Finding the strain along [001] under uniaxial stress that gives GaAlN2 (P4/mmm) a chosen maximum zone-centre phonon frequency without LO shift

This page records a search for the strain along [001] under uniaxial stress at which the maximum zone-centre phonon frequency without LO shift of GaAlN2 (P4/mmm) comes to 727.1 cm⁻¹, with a tolerance of 4.0 cm⁻¹. All runs use LDA in GPAW 26.7.0. The set of possible runs is fixed: -3, -2, -1 and 0 %.

The first run, at 0 %, gives 676.1 cm⁻¹.

The first run used the setting at one end of the range, and its value came out too low. That leaves only the settings on one side, so -1 % is tried next. It gives 700.9 cm⁻¹.

From a straight line through the last two runs, the target should lie near -2.1 %. A run at -2 %, the nearest setting on offer, gives 727.8 cm⁻¹.

That is close enough to the target of 727.1 cm⁻¹, and the search stops after three runs.